The task was to find which of 9 crystals of space group R-3m had an effective electron mass of 0.23 mₑ, within 0.03 mₑ. The effective electron mass was calculated with PBEsol in the unnamed plane-wave code for one candidate at a time. Before the search began, we collected the band gap of each candidate from earlier calculations, as shown in the table.

```
candidate,band gap (eV)
MgZnSe2,0.301
Cs3K2AgSb2,1.105
Sr3V2O8,3.664
Sr3Ta2O8,4.142
Mg3ZnSn2O8,1.248
Mg6CdO7,2.557
Cs4ZrGeCl12,2.564
Sr3Nb2O8,4.229
LuCuO2,2.448
```

We used a trend seen in earlier results for crystals of space group R-3m: a larger band gap mostly went with a larger effective electron mass.

The calculation for the first candidate, Mg6CdO7, gave 0.53 mₑ.

Since the value was too high, the next candidate had a smaller band gap. This was LuCuO2, with a band gap of 2.448 eV, and it gave 0.65 mₑ.

With LuCuO2, the result moved away from the target although the rule of thumb suggested otherwise, so the band gap was not the only factor at work. The search continued. Since the value was too high, the next candidate had a smaller band gap. This was Mg3ZnSn2O8, with a band gap of 1.248 eV, and it gave 0.24 mₑ.

This crystal met the requirement, and no further candidates were checked.